# Identification of a crystal with the required shear modulus among crystals that contain nitrogen

The search covers 11 crystals that contain nitrogen, with a target shear modulus of 58 GPa and a tolerance of 6 GPa. Calculations are made with PBEsol in the unnamed code, one candidate at a time. The table below lists the volume per atom of every candidate, as obtained in earlier calculations.

| candidate | volume per atom (Å³) |
|---|---|
| Sc2AlN3 (I4/mmm) | 10.34 |
| VMoN2 (P-6m2) | 9.14 |
| Si2GeSn3N8 (Cm) | 11.00 |
| TiCr3N4 (Pm-3m) | 8.73 |
| Si3Sn3N8 (Imm2) | 10.71 |
| HfTiNbN3 (P3m1) | 10.43 |
| Zr3CN2 (P-3m1) | 12.12 |
| Nb2VCN2 (Amm2) | 10.10 |
| TaNb3CN3 (P3m1) | 13.04 |
| Si6GeSn5N16 (P1) | 13.02 |
| TaNbN2 (Amm2) | 10.44 |

The choice is guided by a trend seen in earlier results for crystals that contain nitrogen: as the volume per atom rises, the shear modulus mostly falls. A shear modulus of 174 GPa is obtained for HfTiNbN3, the first candidate. Since the value is too high, TaNb3CN3 is calculated next for its larger volume per atom of 13.04 Å³. The result is 56 GPa. The search among the crystals ends here, since this one fulfils the condition.